This section searches 13 crystals with the cubic perovskite structure that contain oxygen for a density of 6.1 g/cm³ within 0.1 g/cm³, calculating one candidate after another with PET-MAD-S 1.6 in UPET 0.3.1.

The mean atomic mass of each candidate, known beforehand, is given in the table.

```json
[
  {"candidate": "PbZrO3", "mean atomic mass (u)": 69.28},
  {"candidate": "RbWO3", "mean atomic mass (u)": 63.46},
  {"candidate": "NaWO3", "mean atomic mass (u)": 50.97},
  {"candidate": "CaSnO3", "mean atomic mass (u)": 41.36},
  {"candidate": "PbTiO3", "mean atomic mass (u)": 60.61},
  {"candidate": "LaInO3", "mean atomic mass (u)": 60.35},
  {"candidate": "SrTiO3", "mean atomic mass (u)": 36.70},
  {"candidate": "TiBiO3", "mean atomic mass (u)": 60.97},
  {"candidate": "HfPbO3", "mean atomic mass (u)": 86.74},
  {"candidate": "LaAlO3", "mean atomic mass (u)": 42.78},
  {"candidate": "GeSnO3", "mean atomic mass (u)": 47.87},
  {"candidate": "SrMoO3", "mean atomic mass (u)": 46.31},
  {"candidate": "SrGeO3", "mean atomic mass (u)": 41.65}
]
```

The choice is guided by earlier results for crystals with the cubic perovskite structure that contain oxygen, in which a higher mean atomic mass was mostly accompanied by a higher density.

The first run, on LaInO3, yields 7.2 g/cm³.

Too high. Next: NaWO3, with a lower mean atomic mass (50.97 u). Result: 7.2 g/cm³.

The result exceeds the target. The next candidate has a lower mean atomic mass: CaSnO3 (41.36 u), giving 5.3 g/cm³.

A straight line through the last two results puts the target at a mean atomic mass of about 45.41 u. Of the crystals left, SrMoO3 comes nearest, with 46.31 u, and gives 6.1 g/cm³.

This is the crystal sought. The search is complete after four runs.